At which biaxial strain in the (100) plane does the mean nearest-neighbour distance of Ti3NbSi4 (Pmmm) come to 2.5890 Å, within 0.0004 Å? Runs with PET-MAD-S 1.6 in UPET were made to find out. Runs were possible only at the following settings: -1.5, -0.75, 0, +0.75 and +1.5 %.

At 0 %, the first run gave 2.5930 Å. The next setting, -1.5 %, was chosen on the side indicated by the fact that stretching a crystal usually moves its atoms apart, as the value so far was too high. It gave 2.5882 Å.

The runs at -1.5 % and 0 % lay on either side of the target, so -0.75 % came next, with 2.5901 Å. Between the neighbouring settings -1.5 % and -0.75 % the result passed through 2.5890 Å, but no available setting came within the tolerance. The closest result, 2.5882 Å, came from -1.5 %. A linear estimate put the crossing at about -1.18 %.